Calculations in SIESTA with AM05 are used here. They should find the thickness of a film with (110) faces at which BP (zinc blende) reaches an ionisation energy of 5.43 eV, within 0.01 eV. Each crystal structure was first relaxed with r2SCAN, then used in these calculations. The choice of settings is fixed. Calculations can be done at 6.4, 11.2, 16 and 20.8 Å, and at no other values.

At 20.8 Å, the first run gives 5.37 eV.
The first run used the setting at one end of the range. Its result was too low. Only settings on one side remain, so 11.2 Å comes next. It gives 5.43 eV.
It meets the tolerance. In total the search took two runs.